Goal: a uniaxial stress of -0.29 GPa for CdTe (wurtzite), within 0.04 GPa, by varying the strain along [1-100] under uniaxial stress. All runs use LDA in CP2K. Only the settings -1, -0.5, +0.5 and +1 % are available for runs.

A first run at -1 % yields -0.41 GPa.

The current value is too low. Since more stretching needs more tensile stress, the next run uses -0.5 %, which gives -0.20 GPa.

No setting meets the tolerance. -1 % and -0.5 % are neighbours whose results bracket -0.29 GPa, and the closer of the two is -0.5 % at -0.20 GPa. Linear interpolation places the target near -0.71 %.